**Exercise: screening crystals that contain silicon for a target maximum lasting d-shell moment**

Problem: which of 12 crystals that contain silicon has a maximum lasting d-shell moment of 0.694 μB, within 0.100 μB? We calculate the maximum lasting d-shell moment one candidate at a time, with PBEsol+DMFT in w2dynamics 1.1.5 on the bands of Quantum ESPRESSO 7.5. The geometries used here come from an earlier relaxation with PBEsol. The calculations assume a paramagnet at 600 K.

Earlier calculations give the maximum instantaneous d-shell moment of each candidate. The table below lists these values.

```
candidate       structure  max. instantaneous moment of a d shell (μB)
TiMnCo4Si2         P4/nmm                                        3.481
Fe2Si               P-3m1                                        2.572
Co2Si            P6_3/mmc                                        1.422
Mn3Fe6Si2Ge          Immm                                        3.050
VSi2                 Fddd                                        1.831
Pd2Si        antifluorite                                        0.756
Fe6SiPb              R-3m                                        2.594
Fe6SiGeB              P-6                                        2.136
V2SiGe             Pmc2_1                                        1.971
ZnFe2Co4Si         P4/mmm                                        2.738
ZnFe2Co4Si         P4/nmm                                        2.721
VSiO2                R-3m                                        1.840
```

For crystals that contain silicon, earlier results link the maximum instantaneous d-shell moment to the maximum lasting d-shell moment. A larger maximum instantaneous d-shell moment mostly comes with a larger maximum lasting d-shell moment. The search follows this trend. The first candidate is Fe6SiPb. Its maximum lasting d-shell moment comes out as 2.322 μB. We are above the target. We therefore move to a smaller maximum instantaneous d-shell moment. The candidate Co2Si has 1.422 μB and gives 0.262 μB. A straight line through the last two results puts the target at a maximum instantaneous d-shell moment of about 1.668 μB. Of the remaining crystals, VSi2 comes nearest, with 1.831 μB. It gives 0.181 μB. For VSi2, the value went the wrong way. So the maximum instantaneous d-shell moment does not fully determine the outcome. The search goes on. We are below the target. We therefore move to a larger maximum instantaneous d-shell moment. The candidate Fe6SiGeB has 2.136 μB and gives 1.512 μB. From the last two points, a straight line predicts a maximum instantaneous d-shell moment of roughly 1.949 μB. The nearest remaining crystal is V2SiGe, with 1.971 μB. It yields 0.609 μB. This lies within the tolerance. The search therefore stops at this crystal.